This section records a search for the biaxial strain in the (11-20) plane at which the mean nearest-neighbour distance of ScZnInO4 (R3m) equals 2.0209 Å to within 0.0010 Å. All runs used PBEsol in VASP. Calculations are possible at -1.6, -0.8, 0, +0.8 and +1.6 % only, and at no other setting.

I started at 0 %, which gives 2.0293 Å. The current value is too high. From physics, stretching a crystal usually moves its atoms apart. The next setting is therefore −1.6 %, and there the value is 2.0143 Å. Drawing a straight line through the last two points puts the target at about −0.90 %. At −0.8 %, the closest available setting, the result is 2.0215 Å. That result lies close enough to the target of 2.0209 Å, and the search stops after three runs.